# Target electron affinity for WMoS4 (single layer): a search over biaxial strain in its plane

The aim of this search is to find the biaxial strain in its plane at which the electron affinity of WMoS4 (single layer) reaches 3.786 eV, within 0.020 eV. Each setting is checked by a calculation with HSE06 in VASP. These calculations start from structures relaxed in a preceding step with PBE. Calculations are limited to a fixed set of settings, namely -1.5, -0.75, 0, +0.75 and +1.5 %.

At 0 %, the starting point, the result is 4.008 eV. As the result is too high and the direction of change is not yet known, the workflow tries +1.5 % next and obtains 4.269 eV. From the last two points, a linear estimate places the target at roughly −1.28 %. The run at −1.5 %, the closest setting on offer, returns 3.778 eV. The result is within the tolerance, so the workflow accepts it and stops the search.